### Matching a required shear modulus within crystals of space group Pm-3m that contain oxygen

Which of 8 crystals of space group Pm-3m that contain oxygen has a shear modulus of 61 GPa, to within 1 GPa? Each candidate is calculated in turn with PET-OMAD-S in UPET 0.3.1.

Earlier calculations give the following volume per atom for the candidates:

```
candidate,volume per atom (Å³)
Sc3AlO,16.331
Sc3InO,16.925
Ca3CdO4,13.360
Ca4SO3,16.132
Sr3CaO4,16.066
Ba4S3O,29.709
Sc3GaO,15.889
TaO,12.234
```

Candidates are picked using a trend seen in earlier results for crystals of space group Pm-3m that contain oxygen, where a larger volume per atom mostly goes with a lower shear modulus. The search starts with Sc3GaO, which gives 64 GPa. Since this lies above the target, the next candidate is Sc3AlO, with a larger volume per atom of 16.331 Å³. It gives 68 GPa. Sc3AlO goes against the expected trend, moving the result away from the target. Other factors besides the volume per atom must matter. As the result is too high, the search moves to a larger volume per atom, choosing Sc3InO (16.925 Å³). This gives 60 GPa. With this result the crystal sought has been found, and the search ends.